## Picking a crystal by maximum instantaneous d-shell moment from among crystals that contain selenium

Let's find a crystal among 15 crystals that contain selenium whose maximum instantaneous d-shell moment is 1.983 μB, within 0.040 μB. We run w2dynamics with PBEsol+DMFT on one candidate at a time. One thing to keep in mind is that the structures were relaxed with r2SCAN+D3(BJ) before these calculations were done. The calculations assume a paramagnet at 600 K.

We start from what earlier calculations tell us about the maximum lasting d-shell moment of each candidate:

```json
[
  {"candidate": "TiSe2 (R-3m)", "max. lasting moment of a d shell (μB)": 0.056},
  {"candidate": "V3SnSe8 (P-3m1)", "max. lasting moment of a d shell (μB)": 0.902},
  {"candidate": "TiSe2 (R3m)", "max. lasting moment of a d shell (μB)": 0.077},
  {"candidate": "TiMoSe2S2 (P3m1)", "max. lasting moment of a d shell (μB)": 0.050},
  {"candidate": "WMo3SeS7 (Cm)", "max. lasting moment of a d shell (μB)": 0.000},
  {"candidate": "V2Se (P4/nmm)", "max. lasting moment of a d shell (μB)": 0.258},
  {"candidate": "WMo3Se8 (Imm2)", "max. lasting moment of a d shell (μB)": 0.000},
  {"candidate": "VSe2 (R3m)", "max. lasting moment of a d shell (μB)": 0.613},
  {"candidate": "VPt2Te3Se3 (P3m1)", "max. lasting moment of a d shell (μB)": 2.103},
  {"candidate": "MoSe2 (R3m)", "max. lasting moment of a d shell (μB)": 0.048},
  {"candidate": "NiPt2Se6 (R-3)", "max. lasting moment of a d shell (μB)": 0.187},
  {"candidate": "V2WSe4S2 (P3m1)", "max. lasting moment of a d shell (μB)": 0.552},
  {"candidate": "NiSe2 (P6_3mc)", "max. lasting moment of a d shell (μB)": 0.063},
  {"candidate": "VSnSe4 (P2/m)", "max. lasting moment of a d shell (μB)": 1.013},
  {"candidate": "VSe2 (CdI2 type)", "max. lasting moment of a d shell (μB)": 0.627}
]
```

For crystals that contain selenium, earlier results suggest that a larger maximum lasting d-shell moment mostly goes with a larger maximum instantaneous d-shell moment. That tells us which candidate to try.

1. Starting with VSe2 (R3m), the maximum instantaneous d-shell moment is 1.923 μB.
2. This is below the target. The next crystal is VSe2 (CdI2 type), whose maximum lasting d-shell moment of 0.627 μB is larger. It gives 1.929 μB.
3. With the value below the target, V3SnSe8 is tried next for its larger maximum lasting d-shell moment of 0.902 μB. The result is 2.003 μB.

That settles it: this is the crystal we were looking for, found after three runs.